# A search for a set elastic constant C11 across crystals of space group P6_3/mmc

Goal: pick, from 13 crystals of space group P6_3/mmc, a crystal with an elastic constant C11 of 161.62 GPa within 7.00 GPa. The elastic constant C11 comes from optB88-vdW runs in CP2K 2026.2, one candidate at a time.

The following table gives the mean nearest-neighbour distance of the candidates, taken from earlier calculations.

| candidate | mean nearest-neighbour distance (Å) |
|---|---|
| BP | 1.8549 |
| InSe | 2.6969 |
| LiTaTe2 | 2.8540 |
| Sn | 2.8943 |
| GaP | 2.2724 |
| Ge | 2.5006 |
| ReTe2 | 2.7402 |
| WS2 | 2.4231 |
| WSe2 | 2.5574 |
| WTe2 | 2.7678 |
| MoSe2 | 2.5679 |
| Si | 2.3613 |
| LiTaSe2 | 2.6466 |

The choice draws on earlier results for crystals of space group P6_3/mmc: where the mean nearest-neighbour distance is larger, the elastic constant C11 is mostly lower.

First, InSe yields 59.60 GPa. That is too low, so the next candidate has a smaller mean nearest-neighbour distance: Si, at 2.3613 Å. It gives 183.76 GPa. The straight line through the two latest results hits the target near a mean nearest-neighbour distance of 2.4211 Å. WS2, at 2.4231 Å, is the nearest remaining choice and returns 239.77 GPa. Against expectation, WS2 shifts the result away from the target. We conclude that mean nearest-neighbour distance alone does not control it and continue. To bring the value down, we pick a crystal with a larger mean nearest-neighbour distance, LiTaSe2 at 2.6466 Å. It gives 159.04 GPa. That result matches the target within the tolerance, and this crystal is the one the search looks for.